At what biaxial strain in the (001) plane does the density of Al3Pt5 (Pbam) reach 14.506 g/cm³, within 0.030 g/cm³? We answer this with calculations using PET-OMat-S in UPET. Only the following settings are available for runs: -2.4, -1.2, 0, +1.2 and +2.4 %.

Starting at +1.2 %, we find 14.634 g/cm³. Our current result is too high. We know that stretching a crystal usually lowers its density, and this tells us to move to +2.4 %. There the value is 14.494 g/cm³. Since this is within the tolerance, the search is finished after two runs. An interpolation between the runs places the exact value of 14.506 g/cm³ at about +2.30 %.